At which pressure does the lattice parameter a of Mn2Ga5 (P4/mbm) come to 8.72 Å, within 0.01 Å? This is answered by PET-OMat-S calculations carried out in UPET 0.3.1. The settings available for runs are limited to 0, 3, 6 and 12 GPa.

The calculation at 0 GPa yields 8.81 Å. It is known that pressure usually shortens the lattice parameters. With the current value too high, 3 GPa was therefore chosen next, and 8.72 Å was obtained. With this, 8.72 Å is matched within the tolerance after two runs, and the search is closed.